At which thickness of a film with (001) faces does the density of states near the Fermi level of WSi2 (I4/mmm) come to 1.15 states/eV per atom, within 0.04 states/eV per atom? We settle this by calculations with PBEsol in FLEUR MaX-R8.1. All structures were first relaxed with PBE and then used as they were. Calculations are available only at the following settings: 3.9, 7.9, 11.8 and 15.7 Å.

Starting at 11.8 Å, the result is 0.54 states/eV per atom. Since the result is too low and one point says nothing about the trend, we add a run at 3.9 Å. It gives 1.15 states/eV per atom. That is close enough to the target of 1.15 states/eV per atom, and the search stops.